Finding which of the 9 crystals that contain silver has a phonon-limited resistivity at 300 K of 7.2 μΩ cm, within 0.9 μΩ cm, meant calculating the candidates one after the other, which I did with PBEsol in the unnamed code.

The following table gives the Drude plasma energy of all the candidates, as found in earlier calculations.

| candidate | structure | Drude plasma energy (eV) |
|---|---|---|
| SrCuAgGe2 | I-4m2 | 5.69 |
| CuAgSn2 | P-3m1 | 7.47 |
| Ag3Au | Cu3Au type | 8.65 |
| TiCuAgRu | I-4m2 | 2.72 |
| AlCuAgIr | P3m1 | 6.19 |
| Al3Ni2Ag | P4/mmm | 7.03 |
| AlAgPtRu | F-43m | 4.87 |
| Ag2AuSn | P-6m2 | 8.25 |
| CuAg3 | I4/mmm | 8.93 |

In earlier results for crystals that contain silver, the ones with a higher Drude plasma energy mostly have a lower phonon-limited resistivity at 300 K, so I picked candidates with that in mind.

The search began with AlCuAgIr, at 11.0 μΩ cm. To bring the value down, the next candidate needed a higher Drude plasma energy, so I took Al3Ni2Ag (7.03 eV), which gave 7.1 μΩ cm. This is therefore the crystal the search was meant to find, reached after two runs.